**Finding the biaxial strain in its plane at which ZnO (single layer) attains a chosen ionisation energy**

This section concerns the biaxial strain in its plane needed for the ionisation energy of ZnO (single layer) to reach 4.45 eV, within a tolerance of 0.04 eV. I ran PBE+D3 calculations in PySCF at successive settings. The crystal structures were relaxed beforehand with PBEsol. Calculations can be carried out only at the following settings: 0, +0.75, +1.5 and +3 %.

The first run, at 0 %, gave 4.15 eV. My first run, at an end of the range of settings, fell short of the target. With every remaining setting on one side of it, I continued with +1.5 % and obtained 4.35 eV. This step went the right way but fell short, so the next run used +3 %. It gave 4.53 eV. Neither +1.5 % nor +3 % brought the result within the tolerance, although these adjacent settings bracket the target of 4.45 eV. The best of the two is +3 %, at 4.53 eV. By linear interpolation, the target would be met at approximately +2.33 %.